A worked example: share of Bi replaced by In and the lattice parameter a of AuBi (NiAs type)

The task is to find the share of Bi replaced by In at which AuBi (NiAs type) has a lattice parameter a of 4.54 Å. A result within 0.01 Å counts. We use HSEsol in the unnamed code. Runs are possible at 0, 16.7, 50, 83.3 and 100 %, and at no other setting.

First try: 100 %. This gives 4.22 Å. We started at the extreme setting. The value was too low. So we can only move in one direction, and 83.3 % comes next. It gives 4.31 Å. A linear estimate from the last two runs puts the target near 41 %. We take the closest setting we have, 50 %. The result is 4.40 Å.

We are closer, yet not there. Going further, to 16.7 %, we get 4.51 Å. From a straight line through the last two results, we expect the target near 8 %. The nearest setting on offer is 0 %. There we get 4.54 Å. That is within the tolerance, so the search ends.